### Locating the biaxial strain in the (0001) plane that yields the required mean nearest-neighbour distance in La2Cu2SnPb (P-6m2)

The mean nearest-neighbour distance of La2Cu2SnPb (P-6m2) is calculated at several values of biaxial strain in the (0001) plane with r2SCAN in VASP, until it reaches 2.9119 Å to within 0.0030 Å. The settings open to calculation are limited to -1.6, -0.8, 0, +0.8 and +1.6 %.

The first run, at −0.8 %, gives 2.8788 Å. At this stage the result is too low. It is known that stretching a crystal usually moves its atoms apart, so the search moved to +0.8 %, which gave 2.9114 Å. This meets the target within the tolerance, so the search is complete after two runs.